The aim was to find the share of Nb replaced by Ta at which the lattice parameter c of NbN (NiAs type) reached 5.5450 Å, within 0.0030 Å. This was answered with HSE06 calculations in the unnamed plane-wave code. No runs were possible between or beyond the listed settings, which were 0, 12.5, 62.5, 87.5 and 100 %.

The first run, at 62.5 %, gave 5.5820 Å. Too high so far. One run alone could not show the direction, and a second was made at 12.5 %, with 5.5510 Å. From the last two runs, a linear estimate pointed to about 3 %. At 0 %, the nearest setting available, the result was 5.5446 Å. The value lay within the tolerance, which ended the search.

All runs described above are listed below in the order in which they were made.

```
share replaced (%)   c (Å)
62.5                5.5820
12.5                5.5510
0                   5.5446
```